## Selecting from crystals of three elements by effective electron mass

This search goes through 9 crystals of three elements to find an effective electron mass of 0.41 mₑ, within 0.01 mₑ. One candidate is calculated at a time, using r2SCAN in VASP. For each candidate, the minimum direct gap is already known from previous calculations. The table lists these values.

| candidate | minimum direct gap (eV) |
|---|---|
| RbKH2 (P4/mmm) | 3.253 |
| TiCdN2 (P3m1) | 0.944 |
| HfSnO4 (I4_1/a) | 3.829 |
| MgHgS2 (R3m) | 1.129 |
| GaAuS2 (R-3m) | 1.779 |
| InAsO4 (Cmmm) | 0.698 |
| TiWO5 (I4mm) | 1.082 |
| RbCdBr3 (P6_3mc) | 3.426 |
| La2Se2S (P-3m1) | 2.165 |

For crystals of three elements, earlier results show that the effective electron mass is mostly larger where the minimum direct gap is larger. This helps in choosing which candidate to try.

First comes RbCdBr3, with an effective electron mass of 0.34 mₑ. The value lies below the target, so the next candidate needs a larger minimum direct gap. HfSnO4, with 3.829 eV, gives 0.41 mₑ. That matches the target of 0.41 mₑ, so this is the crystal sought. The search stops here.